Choice of biaxial strain in the (0001) plane for a required strain normal to the plane in TiNbAlC (P-6m2)

Task: find the biaxial strain in the (0001) plane at which the strain normal to the plane of TiNbAlC (P-6m2) reaches 0.3 %, within 0.1 %. Calculations use PBEsol in VASP. Runs are possible at -1, -0.5, +0.5 and +1 % only.

Start at -1 %. Result: 0.7 %. The last result was too high. The next step follows because a crystal that is stretched in a plane usually gets thinner across it. It is -0.5 %, which gives 0.3 %. This is within the tolerance. The search ends after two runs.